At which biaxial strain in the (001) plane does the volume per atom of ZrN (rock salt) reach 11.929 Å³, within 0.020 Å³? We answer this with WC calculations in SIESTA. The available settings are 0, +0.8, +1.6 and +2.4 %. Runs at any other setting are not possible.

At +2.4 %, the first run gives 12.395 Å³. From physics we know that stretching a crystal usually gives it more volume. The current value is too high, so we move to +0.8 %. The result is 12.085 Å³. The linear estimate from the last two runs is about -0.01 %. The closest setting we can use is 0 %. There the result is 11.931 Å³. The result lies within the tolerance of the target value. We stop.